We have 10 crystals of space group P-6m2, and we want to find one with an elastic constant C33 of 114 GPa, within 20 GPa. The elastic constant C33 is calculated with PET-OMat-S in UPET, one candidate at a time. Here are the candidates together with their volumes per atom, taken from earlier calculations.

| candidate | volume per atom (Å³) |
|---|---|
| Ni2PI | 16.8 |
| Na3I2Br | 32.7 |
| NiRu2Mo | 13.7 |
| Ru3MoSi4 | 13.8 |
| LiMg7 | 22.2 |
| TaNi6W | 12.1 |
| V2CuAuS4 | 16.6 |
| TaCo6W | 11.8 |
| Mg7Cd | 22.3 |
| SiC | 11.1 |

When we choose among the candidates, a pattern from earlier results helps. In crystals of space group P-6m2, those with a larger volume per atom mostly have a lower elastic constant C33.

We begin the search with NiRu2Mo. The result is 427 GPa. To bring the value down, a crystal with a larger volume per atom is needed. LiMg7, with a volume per atom of 22.2 Å³, gives 62 GPa. Too low, so next comes Ni2PI with a smaller volume per atom of 16.8 Å³, giving 126 GPa. This lies close enough to 114 GPa, so the search ends with this crystal after three runs.